Finding the pressure at which HfGe2 (fluorite) reaches a given shortest interatomic distance

Calculations with PBE in the unnamed plane-wave code are used to find the pressure that brings the shortest interatomic distance of HfGe2 (fluorite) to 2.821 Å, within 0.005 Å. Calculations are available only at the following settings: -2, -1, 0, 1.8, 4.2, 9, 18, 30, 45 and 60 GPa.

The first run, at -1 GPa, gives 2.806 Å.

The value so far is too low. Since pressure usually brings the atoms closer together, the next run uses -2 GPa, which gives 2.819 Å. The result meets the target of 2.821 Å within the tolerance, so no further run is needed. The search took two runs.